Finding the biaxial strain in the (001) plane that gives Li2GaRh (F-43m) the wanted mean nearest-neighbour distance

The target is a mean nearest-neighbour distance of 2.583 Å for Li2GaRh (F-43m), within 0.002 Å. I varied the biaxial strain in the (001) plane and calculated each setting with PBEsol in VASP 6.6.1. The runs are limited to -3, -1.5, 0, +1.5 and +3 %.

At 0 %, the first result is 2.561 Å. The current value is too low. The relevant fact here is that stretching a crystal usually moves its atoms apart. Following it, the next setting is +1.5 %. That run gives 2.572 Å.

A straight line through the last two runs reaches the target at about +3.0 %. The nearest available setting is +3 %, which gives 2.584 Å. This is close enough to 2.583 Å. The search ends after three runs.

Here are all the runs, in the order I made them.

```
strain (%)  mean nearest-neighbour distance (Å)
0                                         2.561
1.5                                       2.572
3                                         2.584
```